The question addressed is which of 11 crystals of space group F-43m has a bulk modulus of 81.0 GPa, within 8.0 GPa. The bulk modulus is calculated one candidate at a time with PET-OMAD-S in UPET.

Earlier calculations provide the volume per atom of every candidate, as shown below.

```
candidate,volume per atom (Å³)
Li2CdPt,15.579
HfSi5N8,9.184
Li2AuSn,16.632
MgSc4ZnS8,20.616
HfSn5N8,13.181
TaRuW2,15.586
Si5PbN8,9.343
LiZnPtSn,15.535
LiAgPtSn,16.345
GeSn14C,31.016
GaAgPtRu,14.625
```

Earlier results for crystals of space group F-43m show that those with a larger volume per atom mostly have a lower bulk modulus. This trend is used to guide the choice of candidates.

A first calculation was made for GeSn14C, giving 46.0 GPa. The value is too low. The search moves to a smaller volume per atom. For MgSc4ZnS8, with 20.616 Å³, the result is 75.5 GPa. Since this crystal meets the target, it is taken as the result of the search, which required two runs.